## Finding a crystal with a chosen electron affinity among films with (010) faces

Among 13 films with (010) faces, we look for one whose electron affinity comes to 3.7 eV, allowing 0.1 eV either way. We calculate the electron affinity with HSE06 in VASP 6.6.1, one crystal at a time. The atomic positions and cell shapes come from an earlier relaxation with PBE. The table below lists the band gap of each candidate, known from earlier calculations.

```
candidate       crystal structure                   film  band gap (eV)
YSc2AlN4(010)                C2/m                  8.0 Å          1.795
AlIn4As5(010)                  Cm                  6.5 Å          1.097
GaIn2Sb3(010)                Imm2                 13.8 Å          0.855
TiSiO4(010)                  Cmmm                 15.9 Å          2.407
BiSeI(010)                   Pnma                  4.2 Å          2.780
MgSiN2(010)                Pna2_1                 13.0 Å          4.209
KCdCl3(010)                  Pnma                  6.1 Å          4.934
Y3Sc2InN6(010)                  –  7 Å, Y at the surface          1.861
Ge2TeS(010)                    Cm                  4.0 Å          1.712
Na2S(010)                    Pnma                  4.3 Å          2.388
PbF2(010)                    Pnma                  7.8 Å          5.681
SrCO3(010)                   Pnma                 10.3 Å          5.196
Sb2Te2Se(010)                  Pm                 14.7 Å          0.731
```

Earlier calculations on films with (010) faces show a trend that guides our choice: crystals of this kind with a larger band gap mostly have a smaller electron affinity. The first candidate is TiSiO4(010). Its electron affinity comes out as 6.2 eV. The result is above the target. Moving to a larger band gap leads to PbF2(010), whose band gap is 5.681 eV. The calculation gives 2.0 eV. The last two results define a straight line, and that line meets the target at a band gap of about 4.356 eV. Of the remaining candidates, MgSiN2(010), with 4.209 eV, is the best match. It gives 2.1 eV. Too low, so next comes BiSeI(010) with a smaller band gap of 2.780 eV, giving 3.8 eV. Because this result is within the tolerance, this crystal is the one we were looking for.